To determine at which pressure the density of Cd2TeSe (P-6m2) comes to 7.26 g/cm³ (within 0.03 g/cm³), we performed a series of PET-MAD-S 1.6 calculations with UPET. Runs can be carried out only at 0, 1.5, 3, 4.5 and 6 GPa, with no intermediate settings.

The search starts at 0 GPa with a result of 6.94 g/cm³. With the current value too low, the choice of the next setting follows from the fact that pressure raises the density. Accordingly, 1.5 GPa is calculated next and yields 7.12 g/cm³. According to a linear estimate from the last two runs, the target is reached at about 2.7 GPa. At 3 GPa, the closest available setting, we find 7.28 g/cm³. The value is within the tolerance, which ends the search.